Share of Ge replaced by Sn required for a given Debye temperature of Si5Ge3 (Amm2)

The share of Ge replaced by Sn is sought at which Si5Ge3 (Amm2) has a Debye temperature of 413.30 K, with a tolerance of 7.00 K. Calculations with r2SCAN in VASP decide the question. The set of permitted settings is restricted to 0, 33.3, 66.7 and 100 %.

A first calculation at 100 % returns 365.64 K.

With 66.7 %, the next run gives 415.07 K. This setting was chosen because the first run, made at the outermost available setting, gave a value below the target, which leaves settings on one side only. The deviation from 413.30 K is within the tolerance. The search is complete after two runs.